The question was at which biaxial strain in the (100) plane SiO2 (P2_12_12_1) would have a minimum direct gap of 5.475 eV, to within 0.007 eV. Calculations with PBE in VASP were used to answer it. Because runs were possible at -1.5, -0.75, 0, +0.75 and +1.5 % only, the search was restricted to this set of settings.

I started at +1.5 %, which gave 5.436 eV. Since the first run had been at the end of the available settings and its value was too low, the remaining candidates all lay on one side. Running 0 % next gave 5.506 eV.

A linear estimate from the last two runs put the target at about +0.66 %. The closest setting available was +0.75 %, and the run there gave 5.471 eV. This result was close enough to the target of 5.475 eV, and the search was stopped after three runs.